Worked example: searching crystals that contain copper for a target bulk modulus

Here is a search problem. Which of these 13 crystals that contain copper has a bulk modulus of 46.8 GPa to within 5.0 GPa? We answer it with UPET at the PET-OMat-S level, one candidate after another. Here is the volume per atom of each candidate, taken from earlier calculations.

| candidate | structure | volume per atom (Å³) |
|---|---|---|
| Al4CuIr5 | P4/mmm | 13.62 |
| Ti4Al4NiCu3 | Pm | 14.55 |
| CuSbS2 | R-3m | 19.02 |
| MgZrCu2O4 | P-6m2 | 12.48 |
| Cu2PtW | P4/mmm | 14.11 |
| Al2CuAg | P4/mmm | 15.17 |
| Al4NiCu3 | Pmmm | 12.85 |
| FeCoCuPd | Pmmm | 12.62 |
| La2CdCu | P4/mmm | 27.40 |
| Cu5AuSn2 | Amm2 | 15.48 |
| Fe5Co6CuPt2 | P4mm | 12.07 |
| CoCuSi4 | R-3m | 13.66 |
| Al2CuPt | P4mm | 14.56 |

This trend holds for crystals that contain copper in earlier results: a larger volume per atom mostly comes with a lower bulk modulus. It helps us decide which candidate to try.

1. Our first calculation is for MgZrCu2O4, and it gives a bulk modulus of 128.1 GPa.
2. Since the result exceeds the target, the next candidate has a larger volume per atom. This is CuSbS2 (19.02 Å³), which gives 72.7 GPa.
3. Too high a result points to a larger volume per atom, and La2CdCu, at 27.40 Å³, is calculated next, yielding 45.7 GPa.

This crystal fits the target, and the search is done.